### Searching among crystals with the zinc-blende structure for a target volume per atom

Among 8 crystals with the zinc-blende structure, one is sought with a volume per atom of 22.28 Å³, within 0.20 Å³. Since each volume per atom must be calculated with PBEsol0 in the unnamed plane-wave code, the candidates are taken one by one. The mean atomic mass is already known for each candidate and is listed below.

| candidate | mean atomic mass (u) |
|---|---|
| BeTe | 68 |
| GaP | 50 |
| ZnS | 49 |
| InP | 73 |
| ZnSe | 72 |
| GaAs | 72 |
| HgS | 116 |
| SiC | 20 |

The choice is guided by earlier results for crystals with the zinc-blende structure, which show that those with a higher mean atomic mass mostly have a larger volume per atom. The calculation for BeTe, the first candidate, yields 22.03 Å³. The value is below the target, which points to a higher mean atomic mass. Accordingly, ZnSe (mean atomic mass 72 u) is calculated and gives 22.40 Å³. This agrees with the target of 22.28 Å³ within the tolerance, which identifies the crystal sought after two runs.